At what biaxial strain in the (001) plane does the volume per atom of SnSe (rock salt) reach 26.528 Å³, within 0.060 Å³? We answer this with PBEsol calculations in GPAW. We can carry out calculations at -0.8, 0, +0.8 and +1.6 %, and at no other settings.

At 0 % the result is 26.167 Å³. Because stretching a crystal usually gives it more volume, a result that is too low calls for a move towards +0.8 %. That run gives 26.555 Å³. This is close enough to 26.528 Å³, and the search ends after two runs. Between the runs, an exact 26.528 Å³ corresponds to roughly +0.744 %.